This section searches 12 films that contain gallium for an ionisation energy of 5.32 eV, with a tolerance of 0.03 eV. The ionisation energy of each candidate is computed in turn with VASP at the PBEsol level.

The following table gives the mean nearest-neighbour distance of every candidate. These values come from earlier calculations.

```json
[
  {"candidate": "GaP(110)", "crystal structure": "zinc blende", "film": "11.6 Å", "mean nearest-neighbour distance (Å)": 2.3345},
  {"candidate": "AlGaInAs3(100)", "crystal structure": "Imm2", "film": "4.1 Å", "mean nearest-neighbour distance (Å)": 2.4390},
  {"candidate": "GaIn4As5(11-20)", "crystal structure": "R3m", "film": "6.4 Å", "mean nearest-neighbour distance (Å)": 2.5751},
  {"candidate": "GaIn3N4(010)", "crystal structure": "Cm", "film": "6.9 Å", "mean nearest-neighbour distance (Å)": 2.0006},
  {"candidate": "Al3GaBiAs3(11-20)", "crystal structure": "R3m", "film": "8.3 Å", "mean nearest-neighbour distance (Å)": 2.4822},
  {"candidate": "Ga3AsP2(110)", "crystal structure": "Cmc2_1", "film": "11.4 Å", "mean nearest-neighbour distance (Å)": 2.3445},
  {"candidate": "Ga2InN3(110)", "crystal structure": "Cmc2_1", "film": "9.9 Å", "mean nearest-neighbour distance (Å)": 1.9408},
  {"candidate": "GaAl3N4(11-20)", "crystal structure": "P3m1", "film": "4.7 Å", "mean nearest-neighbour distance (Å)": 1.8347},
  {"candidate": "ScGaO3(100)", "crystal structure": "C2/m", "film": "12.5 Å", "mean nearest-neighbour distance (Å)": 1.8844},
  {"candidate": "GaInN2(010)", "crystal structure": "Cm", "film": "8.4 Å", "mean nearest-neighbour distance (Å)": 1.9604},
  {"candidate": "Al4GaAs5(100)", "crystal structure": "Imm2", "film": "6.0 Å", "mean nearest-neighbour distance (Å)": 2.4458},
  {"candidate": "Ga2In3Sb5(100)", "crystal structure": "C2", "film": "20.1 Å", "mean nearest-neighbour distance (Å)": 2.7434}
]
```

For films that contain gallium, earlier results indicate that the ionisation energy is mostly lower when the mean nearest-neighbour distance is larger. This rule guided the next choice.

The first calculation is for Ga2InN3(110) and gives 5.51 eV. Since the value is too high, the next candidate should have a larger mean nearest-neighbour distance. GaIn3N4(010) (2.0006 Å) is chosen and gives 5.46 eV. The result is too high, so a crystal with a larger mean nearest-neighbour distance is chosen next: GaP(110), with 2.3345 Å. It gives 5.31 eV. The result matches the target of 5.32 eV, so this is the crystal sought. The search took three runs.